Among 12 crystals of space group P-3m1 that contain tin, the question is which has a density of 11.314 g/cm³, within 0.200 g/cm³. To answer it, candidates are calculated in turn with r2SCAN in VASP 6.6.1. The table below lists each candidate with its mean atomic mass, which is known in advance.

| candidate | mean atomic mass (u) |
|---|---|
| Sc9In2SnB3 | 52.4 |
| Ba3NbSn2O9 | 59.1 |
| GeSn | 95.7 |
| GeSn2Se3 | 91.2 |
| In2Pd9Sn | 108.8 |
| K2SnF6 | 34.5 |
| Cr6GeSn | 62.9 |
| CaSn2Sb2 | 104.2 |
| GeSn2 | 103.3 |
| ZnSn2Se3 | 90.0 |
| SnSiO4 | 35.1 |
| Cu5AuSn6 | 102.2 |

Within crystals of space group P-3m1 that contain tin, the density has mostly been higher where the mean atomic mass is higher, according to earlier results. This rule, limited to crystals of space group P-3m1 that contain tin, steers the choice of candidates. The first candidate is ZnSn2Se3, with a density of 6.140 g/cm³. The result falls short, and the next choice is In2Pd9Sn, whose mean atomic mass of 108.8 u is higher. It yields 11.250 g/cm³. The search ends with this crystal, after two runs.